### InS (Pnnm): search over biaxial strain in the (100) plane for a target band gap

I am searching for the biaxial strain in the (100) plane that brings the band gap of InS (Pnnm) to 2.14 eV, within 0.03 eV. Each run is a GLLB-SC calculation in GPAW 26.7.0. All geometries come from an earlier relaxation with PBE. My runs have to be done at one of 0, +1.2, +2.4 and +3.6 %.

I started at 0 % and got 2.64 eV.

My starting point was already at the end of the range, and the result there was too high. That leaves only one direction to go, so the next run was +2.4 %, which gave 2.16 eV. Close enough to 2.14 eV. Search done.